The question addressed here is what strain along [0001] under uniaxial stress gives MoSn2S6 (R-3) a volume per atom of 21.46 Å³, allowing a deviation of 0.01 Å³. It is answered by calculations with rev-vdW-DF2 in VASP 6.6.1. Results can be obtained at -1.5, -1, -0.5 and 0 %, but not at intermediate or further settings.

The search begins at -1.5 %, where the result is 21.38 Å³. So far the value is too low. It is known that stretching a crystal usually gives it more volume. The search therefore continues with -1 %, and the result is 21.46 Å³. The tolerance is satisfied with this run, which concludes the search after two runs.